## What biaxial strain in the (10-10) plane gives ZnCd2Hg3Te6 (P3m1) the volume per atom we want?

The aim is to find the biaxial strain in the (10-10) plane that gives ZnCd2Hg3Te6 (P3m1) a volume per atom of 33.182 Å³, within 0.060 Å³. This is worked out with a series of calculations using Stillinger-Weber in LAMMPS. Runs are possible at 0, +1.2, +2.4 and +3.6 %, and at no other settings.

To begin with, a run at 0 % gives 32.795 Å³. With the current value too low, we can use a simple physical fact. Stretching a crystal usually gives it more volume. Following this, the search moves to +2.4 % and obtains 33.645 Å³. On a straight line through the last two points, the target sits at about +1.1 %. The closest setting available is +1.2 %, with a result of 33.224 Å³. With this result inside the tolerance, the search is complete after three runs.